Screening of crystals of space group C222 for a target minimum direct gap

Calculations with mBJ in VASP 6.6.1 are made, candidate by candidate, to find which of 11 crystals of space group C222 reaches a minimum direct gap of 6.5 eV within 0.1 eV. Structural relaxation had been carried out separately, with r2SCAN, prior to these calculations.

For every candidate, the mean atomic mass is available in advance, as listed here.

| candidate | mean atomic mass (u) |
|---|---|
| AlGa2In3Sb6 | 103.45 |
| ZrHfTi2O8 | 41.12 |
| Si2SnO6 | 30.10 |
| ZrSi2O6 | 27.04 |
| HfSi2O6 | 36.74 |
| Zr2HfSnO8 | 50.64 |
| Zr2HfSiO8 | 43.08 |
| Ti2GeO6 | 29.37 |
| ZrGe2O6 | 36.94 |
| HfSn3O8 | 55.22 |
| Zr2HfGeO8 | 46.80 |

Among crystals of space group C222, a higher mean atomic mass has mostly gone with a smaller minimum direct gap in earlier results. The choice of candidate is guided by this.

1. The first candidate is Zr2HfSiO8, with a calculated minimum direct gap of 4.2 eV.
2. A lower mean atomic mass is sought because the last value is too low. The candidate ZrSi2O6 (27.04 u) is taken and gives 6.4 eV.

This crystal is therefore the one sought, and the search ends after two runs.